PBEsol calculations in VASP, one candidate at a time, are used to find which of 12 films with (311) faces reaches a surface energy of 0.484 J/m² within 0.080 J/m².

Each candidate's mean nearest-neighbour distance, taken from earlier calculations, is listed in the table.

\begin{tabular}{lrrr}
\hline
candidate & crystal structure & film & mean nearest-neighbour distance (Å) \\
\hline
Ni(311) & fcc & 9.4 Å & 2.39 \\
Au(311) & fcc & 11.1 Å & 2.81 \\
Al(311) & fcc & 3.6 Å & 2.77 \\
Co(311) & fcc & 10.4 Å & 2.39 \\
NiSi2(311) & fluorite & 8.1 Å & 2.29 \\
Mg(311) & fcc & 6.8 Å & 3.09 \\
La(311) & fcc & 10.8 Å & 3.51 \\
Pd(311) & fcc & 10.5 Å & 2.68 \\
Li2Te(311) & antifluorite & 11.8 Å & 2.67 \\
CoSi2(311) & fluorite & 8.0 Å & 2.28 \\
Sr(311) & bcc & 6.5 Å & 3.98 \\
Al2Pd(311) & antifluorite & 8.9 Å & 2.49 \\
\hline
\end{tabular}

Earlier results for films with (311) faces show that a larger mean nearest-neighbour distance mostly goes with a lower surface energy, which guides the choice. We start with Pd(311), whose surface energy comes out as 1.951 J/m². Since the value lies above the target, we turn to La(311), whose mean nearest-neighbour distance is larger at 3.51 Å. It gives 0.955 J/m². A straight line through the last two results puts the target at a mean nearest-neighbour distance of about 3.90 Å. Of the remaining candidates, Sr(311) (3.98 Å) comes nearest and gives 0.449 J/m². The search stops here: this is the crystal sought.